Among 11 crystals that contain copper, we look for one with a bulk modulus of 50 GPa, to within 5 GPa. Each candidate is calculated in turn with MACE-MPA-0, using MACE 0.3.16.

From earlier calculations we already know the volume per atom of every candidate. They are collected here.

| candidate | volume per atom (Å³) |
|---|---|
| CaCu2GeSe4 (I-4) | 25.1 |
| InNi2Cu (P4/mmm) | 13.4 |
| NiCu2 (fluorite) | 14.1 |
| NbAlCoCu (P4mm) | 13.4 |
| LaSmCuO4 (I4mm) | 14.0 |
| CuAu7 (C2/m) | 17.5 |
| Ta3Cu4 (I4/mmm) | 14.7 |
| RbCuAgBr4 (P4/nmm) | 36.0 |
| CdCu5O6 (P3m1) | 12.4 |
| Al2CuRu (P4mm) | 13.4 |
| MnAlCdCu (P4mm) | 15.0 |

Among crystals that contain copper, a larger volume per atom has mostly gone with a lower bulk modulus in earlier results. We use this to decide which candidate to try.

The first candidate is NiCu2, and its bulk modulus comes out as 98 GPa. Too high. The next candidate, CaCu2GeSe4, has a larger volume per atom of 25.1 Å³ and gives 48 GPa. With this crystal the target of 50 GPa is met, and the search ends after two runs.